Among 10 crystals of three elements, the aim is one with an effective electron mass of 0.693 mₑ, give or take 0.020 mₑ. The effective electron mass is calculated with BLYP+D3 in SIESTA for one candidate after another.

As a starting point, here is the minimum direct gap of each candidate from earlier calculations.

| candidate | minimum direct gap (eV) |
|---|---|
| CdHgCl4 (C2/m) | 2.79 |
| Ba4ClF7 (Pm) | 5.90 |
| Ca2I3Br (P3m1) | 4.31 |
| ZnCd2Te3 (Cm) | 0.59 |
| Sr2I3Br (P3m1) | 4.17 |
| Al3Sb2As (P3m1) | 0.54 |
| MgZn3O4 (Pmm2) | 1.43 |
| MgGeAs2 (Pna2_1) | 0.62 |
| ZnCdCl4 (C2/m) | 3.76 |
| MgCdCl4 (C2/m) | 3.89 |

Previous results offer a hint for crystals of three elements: where the minimum direct gap is larger, the effective electron mass is mostly larger too. A calculation for Ca2I3Br opens the search and yields 0.809 mₑ. Above the target, then. Next in line is ZnCdCl4, chosen for its smaller minimum direct gap of 3.76 eV, and it gives 0.389 mₑ. Joining the last two results with a straight line points to a minimum direct gap of roughly 4.16 eV. That makes Sr2I3Br, with 4.17 eV, the next choice. It returns 0.689 mₑ. That matches the target of 0.693 mₑ, so this crystal is the one sought.